The volume per atom of ZnGeP2 (P-4m2) as a function of share of Ge replaced by Si

The aim is to find the share of Ge replaced by Si at which the volume per atom of ZnGeP2 (P-4m2) reaches 19.715 Å³, within 0.050 Å³. This is determined by a series of HSE06 calculations in the unnamed code. Within this study, a crystal can be evaluated at 0, 33.3, 66.7 and 100 % only.

The first run, at 0 %, gives 20.073 Å³.

The first run lay at the limit of the available settings, and its value is too high. Of the settings left, 66.7 % is taken next. The result is 19.374 Å³.

A linear estimate from the two latest runs gives approximately 34 %. The nearest available setting is 33.3 %, where the result is 19.720 Å³.

With this result inside the tolerance, the search is complete after three runs.